Screening crystals of space group C2/m by volume per atom

Among 11 crystals of space group C2/m, the search looks for a volume per atom of 13.830 Å³, within 1.000 Å³. Each candidate receives its own calculation with PBE+D3(BJ) in the unnamed plane-wave code. The following table lists the mean atomic mass of each candidate, which is already known.

```
candidate	mean atomic mass (u)
CdH4C4N2Cl2	20
SiO2	20
NaI4	106
SnO2	50
Al2O3	20
Na	23
TiO2	27
I	127
WS2	83
Sc	45
PbS	120
```

In earlier results for crystals of space group C2/m, the volume per atom is mostly larger when the mean atomic mass is higher. The candidates are chosen with this in mind.

Starting with PbS, the search obtains 26.122 Å³.

Since the value lies above the target, the search picks WS2, whose mean atomic mass of 83 u is lower. It gives 17.433 Å³.

Too high. A candidate with a lower mean atomic mass follows, namely SnO2 at 50 u, and yields 13.337 Å³.

The search ends with SnO2, which gives 13.337 Å³ and so meets the target of 13.830 Å³. It took three runs.